Aim: among 14 crystals of space group P4mm, find one with an elastic constant C44 of 24.1 GPa, within 4.0 GPa. Candidates are calculated one by one with PBE in the unnamed plane-wave code. Earlier calculations give the formation energy of each candidate:

```
candidate	formation energy (eV/atom)
Nb2CrWN2	-0.75
TiZn2Ni2Au	-0.29
Cs2Rb2BrCl3	-1.91
LaB5C	-0.33
TaAlCu2	-0.13
CuBiO2	-0.68
Ti2CuAg	-0.08
Sr2SnBiP2	-0.70
MoTeO6	-1.27
Hf2Si2PI	-0.61
HfTiPb2O6	-2.40
Hf2Si2PBr	-0.71
La2AsClF2	-2.80
ZrTi2Pb3O9	-2.35
```

For crystals of space group P4mm, earlier results suggest that the elastic constant C44 is mostly higher where the formation energy is higher, so the choice follows the formation energy. First candidate: Hf2Si2PI, with an elastic constant C44 of 33.9 GPa. The result is too high. Next comes Nb2CrWN2, whose formation energy is lower (-0.75 eV/atom). It gives 131.1 GPa. Against the rule of thumb, Nb2CrWN2 lands further from the target. The formation energy alone does not decide the result, and the search continues. To come down, the next choice is La2AsClF2, whose formation energy of -2.80 eV/atom is lower. It gives 21.4 GPa. The result meets the target of 24.1 GPa, which ends the search with this crystal.